The aim here is to find the strain along [010] under uniaxial stress at which the uniaxial stress of Sc4AlInN6 (C2/m) reaches 2.361 GPa, within 0.300 GPa. The calculations use PET-OMAD-S in UPET 0.3.1. Calculations were possible only at -1, -0.5, +0.5 and +1 %.

At +0.5 %, the first calculation gives 1.637 GPa. The value so far is too low. Since more stretching needs more tensile stress, the next setting should lie on the side that corrects this, so we try +1 %, which gives 3.265 GPa. The settings +0.5 % and +1 % are neighbours, and the target of 2.361 GPa lies between their results, yet neither result falls within the tolerance. The closer of the two is +0.5 %, with 1.637 GPa. A straight line between the two results reaches 2.361 GPa at about +0.72 %.